**Selection of a crystal by electron affinity from films with (11-20) faces that contain carbon**

Calculations with r2SCAN in VASP were made for one candidate after another, to find among 8 films with (11-20) faces that contain carbon one with an electron affinity of 1.936 eV within 0.090 eV. The following table gives the band gap of the candidates, as found in earlier calculations.

```
candidate	crystal structure	film	band gap (eV)
Al2CO(11-20)	P-6m2	5.2 Å	2.2
K2PtC2(11-20)	P-3m1	7.8 Å	0.4
WSiC2(11-20)	R3m	6.2 Å	0.2
Si3Ge4C(11-20)	P3m1	3.7 Å	0.9
Si2GeSnC2(11-20)	P3m1	3.5 Å	1.1
Ge3Sn2C(11-20)	P3m1	3.9 Å	0.5
NaCNO(11-20)	R3m	6.9 Å	5.2
SiC(11-20)	wurtzite	7.7 Å, H-capped	3.5
```

The choice of candidates followed earlier results for films with (11-20) faces that contain carbon, in which a larger band gap mostly came with a smaller electron affinity.

The first candidate, K2PtC2(11-20), gave an electron affinity of 2.173 eV.

Since the value was above the target, the search moved to a larger band gap with Si3Ge4C(11-20), at 0.9 eV, which gave 4.168 eV.

Against the rule of thumb, the result for Si3Ge4C(11-20) lay further from the target than before. The band gap thus did not account for everything, and the search proceeded. Since the value was above the target, the search moved to a larger band gap with SiC(11-20), at 3.5 eV, which gave 1.877 eV.

This was the crystal that had been looked for, and the search ended.